**Finding a crystal with a wanted volume per atom among crystals that contain antimony**

Which of 10 crystals that contain antimony has a volume per atom of 25.75 Å³, within 0.50 Å³? We calculate the volume per atom for one candidate at a time with RPBE in SIESTA.

We already have the mean atomic mass for all candidates. The table lists it.

```
candidate	structure	mean atomic mass (u)
InB6Sb7	R3m	73.7
AlIn3Sb4	Pmm2	107.3
In2SbAs	P3m1	106.6
Ga3SbAs2	P3m1	80.1
Zr6BiSb	P-6m2	109.8
Ba3In2Sb4	C2/m	125.4
Ga3SbAsP	P3m1	72.8
Na3Li3Sb2	P3m1	41.7
YGeSbS4	I-4m2	58.8
AlGa3Sb4	R3m	90.4
```

In crystals that contain antimony, a higher mean atomic mass tends to come with a larger volume per atom. Earlier results show this, and it steers the next pick. We start with In2SbAs, which gives 34.43 Å³. The value is too high. Next comes Ga3SbAsP, whose mean atomic mass is lower, at 72.8 u. It gives 26.05 Å³. That matches the target of 25.75 Å³. The search ends here.